**Screening sheets that contain hafnium for a target ionisation energy**

Task: find which of 13 sheets that contain hafnium has an ionisation energy of 5.832 eV, within 0.040 eV. Ionisation energy calculated one candidate at a time with PBEsol in Quantum ESPRESSO. Known values of band gap from previous calculations, per candidate:

```
candidate    band gap (eV)
Zr3HfS12             0.968
Hf3Se5S              0.841
HfS3                 0.966
ZrHf2SeS5            0.960
Hf3Se2S4             0.796
HfPtSe4              0.601
HfSn2Se6             0.246
Hf4TiSnS12           0.454
Zr2Hf4Se11S          0.431
ZrHfO4               4.542
ZrHf3S12             0.959
Hf4TeSe3S4           0.347
Zr2Hf4Se7S5          0.630
```

Among sheets that contain hafnium, those with a larger band gap have mostly had a higher ionisation energy in earlier results, so the search uses band gap as a guide.

1. Run 1, Zr3HfS12: ionisation energy 5.930 eV.
2. Above target, so smaller band gap next: Hf3Se2S4, band gap 0.796 eV, gives 5.878 eV.
3. Above target. The next candidate, Zr2Hf4Se7S5, has a smaller band gap of 0.630 eV and returns 5.797 eV.

Accepted as the crystal looked for. Total: three runs.